Using PET-MAD-S 1.6 in UPET, we calculate the density of 14 crystals that contain platinum one by one until a value of 8.772 g/cm³, within 0.400 g/cm³, is found. Below, each candidate is listed with its known mean atomic mass.

| candidate | mean atomic mass (u) |
|---|---|
| Pt2SiSn (Pmn2_1) | 134 |
| SrCaPt10 (P6/mmm) | 173 |
| LiAlPtSn (F-43m) | 87 |
| La2Al3Ga3Pd2Pt2 (P-3m1) | 98 |
| AgPt (R-3m) | 151 |
| Cs2PtI3F3 (Fmm2) | 100 |
| Ca2ZnPt (Amm2) | 85 |
| MgPt (P2_13) | 110 |
| Al4CuPt (I422) | 61 |
| Sr2HgPt (R3m) | 143 |
| Mg2PtSn (P6_3/mmc) | 91 |
| CdPd2Pt (C2/m) | 130 |
| PdPt4 (C2/m) | 177 |
| PtRu3 (P-6m2) | 125 |

Earlier results for crystals that contain platinum show that those with a higher mean atomic mass mostly have a higher density. This guides the choice of candidates. MgPt is calculated first and gives a density of 11.371 g/cm³. To lower the result, we select Mg2PtSn, with a lower mean atomic mass of 91 u. Its value is 7.712 g/cm³. A straight line through the two most recent results meets the target at a mean atomic mass near 97 u. The nearest remaining candidate, La2Al3Ga3Pd2Pt2 with 98 u, gives 8.790 g/cm³. After three runs, the target is met by La2Al3Ga3Pd2Pt2, with 8.790 g/cm³.